**Which share of Te replaced by Se gives ZnTe (zinc blende) the density we want?**

At which share of Te replaced by Se does the density of ZnTe (zinc blende) reach 5.656 g/cm³, within 0.020 g/cm³? I answer this with Stillinger-Weber calculations in LAMMPS 22 Jul 2025. I can only run the calculations at 0, 25, 50, 75 and 100 %, so the answer must be picked from these settings.

The first calculation is at 50 %. It gives 5.461 g/cm³. This is too low, and one run does not tell me which way to go. So I make a second run at 75 %, which gives 5.346 g/cm³.

The linear estimate from the last two runs is about 8 %. I use 0 %, the nearest available setting, which gives 5.644 g/cm³. Close enough: the search finishes here, after three runs in total.